Which of 12 crystals of space group Pmm2 has a minimum optical phonon frequency of 42 cm⁻¹, within 5 cm⁻¹? The minimum optical phonon frequency is calculated with PET-OMat-S in UPET, one candidate at a time.

The table below lists the bulk modulus of each candidate, taken from earlier calculations.

| candidate | bulk modulus (GPa) |
|---|---|
| Al5InAs4P2 | 68.10 |
| VWN2 | 354.88 |
| B3AsP2 | 141.28 |
| TaNb3As2N2 | 219.04 |
| GaCu6Sb | 104.92 |
| TaGaCd2As4 | 51.82 |
| Fe2CoCu3Pt2 | 170.78 |
| Mg2Zn2Te3S | 41.12 |
| CoCuAgSn | 105.96 |
| MoGeSnC | 89.64 |
| GaIn3Sb2As2 | 43.65 |
| MnFe3 | 227.34 |

For crystals of space group Pmm2, previous results suggest a simple guide: where the bulk modulus is higher, the minimum optical phonon frequency is mostly higher as well. The candidates are picked with this in mind. The search starts with MnFe3, which gives 160 cm⁻¹. Since the result lies above the target, we turn to a crystal with a lower bulk modulus. This is Mg2Zn2Te3S, at 41.12 GPa, and it gives 43 cm⁻¹. The search ends with Mg2Zn2Te3S, whose value of 43 cm⁻¹ meets the target of 42 cm⁻¹. It took two runs.